This entry follows a search among 14 films with (101) faces for a work function of 3.306 eV, to within 0.050 eV. Each candidate was calculated in turn with r2SCAN in the unnamed code. For reference, here is the mean nearest-neighbour distance of every candidate, taken from previous calculations.

| candidate | crystal structure | film | mean nearest-neighbour distance (Å) |
|---|---|---|---|
| Ta2Si(101) | – | 10 Å, Si at the surface | 2.57 |
| CuO(101) | P4_2/mmc | 7.7 Å | 1.85 |
| Ti5Al2Sb8(101) | – | 11 Å, Al at the surface | 2.77 |
| Hf3Si2(101) | – | 8 Å, Hf at the surface | 2.60 |
| V8Au(101) | I4/mmm | 5.8 Å | 2.42 |
| Ti2MoGe2(101) | P4/mbm | 12.3 Å | 2.53 |
| NiPdSn4(101) | P4/mmm | 11.0 Å | 2.68 |
| Ti4AlRu5(101) | P4/mmm | 11.9 Å | 2.52 |
| Ti5Pb2Sb8(101) | – | 11 Å, Pb at the surface | 2.79 |
| Th2Ag(101) | – | 9 Å, Ag at the surface | 3.08 |
| Ti5AlSb2(101) | I4/mcm | 4.6 Å | 2.69 |
| Th4AlAu(101) | – | 9 Å, Au at the surface | 3.02 |
| W2B(101) | I4/mcm | 7.2 Å | 2.28 |
| VMo4Si2Ge(101) | I4/mcm | 4.3 Å | 2.49 |

Earlier results for films with (101) faces show that those with a larger mean nearest-neighbour distance mostly have a smaller work function. This guides the choice of the next candidate. A first calculation for Ti5AlSb2(101) yields a work function of 3.997 eV. Since the value is too high, the next candidate should have a larger mean nearest-neighbour distance. That is Th2Ag(101), at 3.08 Å, and it yields 3.286 eV. This crystal meets the target of 3.306 eV and is the one we wanted. The search took two runs.